Here we have 11 crystals of three elements, and we want the one whose formation energy is -2.89 eV/atom, give or take 0.10 eV/atom. The formation energy of each candidate gets calculated with PBE in SIESTA, one after the other. We can write down the volume per atom for each candidate, since earlier calculations already give it:

| candidate | structure | volume per atom (Å³) |
|---|---|---|
| MgMnS2 | Cm | 18.214 |
| CuAuSn2 | R3 | 21.895 |
| TiGeN2 | R-3m | 11.275 |
| GaAuSe2 | R3m | 27.074 |
| V2Cd2O7 | C2/m | 14.711 |
| HfTiN | Cmmm | 14.037 |
| LuAlO3 | R3c | 10.353 |
| Hf3GeO8 | P-4m2 | 11.232 |
| AlSbAs2 | P-4m2 | 28.857 |
| Zr5NbN6 | P-3m1 | 11.950 |
| CoPt3Si4 | Pm | 14.510 |

We can lean on earlier results here. For crystals of three elements, a larger volume per atom mostly comes with a higher formation energy.

The search opens with MgMnS2, with a formation energy of -0.97 eV/atom. The result exceeds the target, and the search turns to a smaller volume per atom. The choice is LuAlO3, at 10.353 Å³, which yields -3.28 eV/atom. Drawing a straight line through these two points, the target falls near a volume per atom of 11.680 Å³. Closest among the remaining crystals is Zr5NbN6 (11.950 Å³), which gives -1.83 eV/atom. A straight line through the last two results puts the target at a volume per atom of about 10.783 Å³. Of the candidates left, Hf3GeO8 is nearest, at 11.232 Å³, and gives -2.90 eV/atom. That matches -2.89 eV/atom, so the search ends here after four runs.